## Finding a suitable defect formation energy among cadmium vacancies

The aim is to find, among 12 cadmium vacancies, a crystal with a defect formation energy of 0.955 eV, allowing 0.080 eV. Calculations with MACE-MPA-0+D3(BJ) in MACE 0.3.16 are done for one candidate after another. Each candidate's outward shift of the neighbours is known from earlier calculations. These values are shown below.

| candidate | crystal structure | defect | mean outward shift of neighbours (Å) |
|---|---|---|---|
| HgCdTe2 | Cm | Cd vacancy (site 1 of 3), cell of 35 atoms | −0.289 |
| CdS | rock salt | Cd vacancy, cell of 31 atoms | 0.114 |
| Cd4Hg2Se3S3 | Cm | Cd vacancy (site 4 of 4), cell of 23 atoms | −0.250 |
| MgCd3Se2S2 | Cmm2 | Cd vacancy (site 2 of 2), cell of 31 atoms | −0.227 |
| MgZnCd2O4 | R3m | Cd vacancy (site 2 of 2), cell of 31 atoms | 0.021 |
| Zn3CdSe2S2 | P3m1 | Cd vacancy, cell of 31 atoms | −0.257 |
| ZnCd5Se5S | Pm | Cd vacancy (site 5 of 5), cell of 23 atoms | −0.221 |
| MgZnCdO3 | P3m1 | Cd vacancy, cell of 23 atoms | 0.074 |
| AlInCdTe4 | I-4 | Cd vacancy, cell of 34 atoms | −0.338 |
| CdO | wurtzite | Cd vacancy, cell of 35 atoms | 0.258 |
| CdSnAs2 | I-42d | Cd vacancy, cell of 31 atoms | −0.377 |
| ZnCd3S4 | P3m1 | Cd vacancy (site 1 of 3), cell of 31 atoms | −0.210 |

Within cadmium vacancies, earlier results link a larger outward shift of the neighbours to a higher defect formation energy in most cases, which offers a guide for the search.

1. A first calculation on the Cd vacancy in MgCd3Se2S2 yields 2.547 eV.
2. This is too high, so a crystal with a smaller outward shift of the neighbours is chosen next: the Cd vacancy in CdSnAs2, with an outward shift of the neighbours of −0.377 Å. It gives 0.979 eV.

The search thus ends with this crystal, which matches the target of 0.955 eV within the tolerance. In total it took two runs.